To find the pressure that gives Hf3Ti3N4 (R32) a mean nearest-neighbour distance of 2.1212 Å (within 0.0020 Å), I ran VASP with PBEsol at several settings. We can only run it at 0, 4, 8 and 16 GPa.

I began with a run at 0 GPa. It came out at 2.1340 Å.

The value is too high. From physics, pressure usually brings the atoms closer together. So the next run uses 4 GPa. The result is 2.1215 Å.

This lies within the tolerance of the target. The search took two runs.